Search over strain along [0001] under uniaxial stress for a target volume per atom of In2TeC (R3m)

For In2TeC (R3m), the question is which strain along [0001] under uniaxial stress gives a volume per atom of 25.44 Å³ within 0.02 Å³. Each run is a SevenNet-l3i5 calculation in SevenNet 0.13.0. The entries for this crystal cover -0.75, 0, +0.75 and +1.5 % and no other settings.

First run: 0 %, giving 25.23 Å³. The current result is too low, and stretching a crystal usually gives it more volume. The search therefore moves to +0.75 %. This gives 25.34 Å³. By linear estimate from the last two runs, the target lies near +1.43 %. The run at +1.5 %, the closest setting available, gives 25.45 Å³. This value is close enough to 25.44 Å³, so no further runs are needed. Total: three runs.